# Adjusting the minimum direct gap of MgZnTe2 (P-4m2) by varying the biaxial strain in the (001) plane

To determine the biaxial strain in the (001) plane at which MgZnTe2 (P-4m2) attains a minimum direct gap of 1.362 eV, within 0.010 eV, a series of LDA calculations was carried out in FLEUR. The underlying structures are those obtained from an earlier relaxation with PBEsol. Calculations are available only at 0, +1, +2 and +3 %, so the search is confined to these settings.

The value obtained at 0 %, the starting point, is 1.418 eV.

With the first run placed at one end of the range of settings and its result too high, the remaining candidates all lay on one side, and the following run, at +1 %, gave 1.368 eV.

This lies within the tolerance, and the search ended there.